Among 8 films with (11-20) faces, a crystal with a surface energy of 1.677 J/m², within 0.090 J/m², was sought. Candidates were calculated one after another using MACE-MPA-0+D3(BJ) in MACE 0.3.16.

Values of mean nearest-neighbour distance for each candidate, taken from earlier calculations, were as follows.

```
candidate,crystal structure,film,mean nearest-neighbour distance (Å)
In5As3P2(11-20),R3m,6.4 Å,2.577
MgZnTe2(11-20),R3m,4.4 Å,2.633
In5Sb2AsP2(11-20),R3m,8.7 Å,2.621
ScAlN2(11-20),R-3m,4.6 Å,2.034
GaBP2(11-20),R3m,7.0 Å,2.030
MgS2(11-20),R-3m,3.9 Å,2.236
YScAlN3(11-20),P3m1,4.7 Å,2.047
MgHgTeSe(11-20),R3m,6.7 Å,2.642
```

In earlier results for films with (11-20) faces, a lower surface energy was mostly found where the mean nearest-neighbour distance was larger. This trend guided the search.

The first calculation, for ScAlN2(11-20), gave 3.172 J/m².

To bring the value down toward the target, In5As3P2(11-20) was taken next for its larger mean nearest-neighbour distance of 2.577 Å. The result was 0.710 J/m².

The result was below the target, so the next candidate had a smaller mean nearest-neighbour distance. This was MgS2(11-20) (2.236 Å), which gave 0.744 J/m².

Being too low, the value called for a crystal with a smaller mean nearest-neighbour distance. YScAlN3(11-20), at 2.047 Å, was chosen and gave 2.646 J/m².

Outcome of the search: no match. Following the results and the rule used to choose candidates, the mean nearest-neighbour distance of the wanted crystal was expected to lie between 2.047 Å and 2.236 Å. No untried candidate was in that window. The closest value, 0.744 J/m², came from MgS2(11-20).